Objective: a maximum zone-centre phonon frequency without LO shift of 889.16 cm⁻¹ ± 3.00 cm⁻¹ for SnSiO4 (Cmmm), reached by adjusting the biaxial strain in the (001) plane. Method: PBEsol, run in VASP. No settings other than -3, -2, -1 and 0 % can be run.

At 0 %, the first calculation yields 826.23 cm⁻¹. With −1 %, the next run gives 847.05 cm⁻¹. This follows from the first run, which used the outermost setting and returned a value that was too low, so only one side of the range was left to search. The last two runs, joined by a straight line, point to roughly −3.0 %. Run at −3 %: 890.37 cm⁻¹. This agrees with the target within tolerance, which ends the search.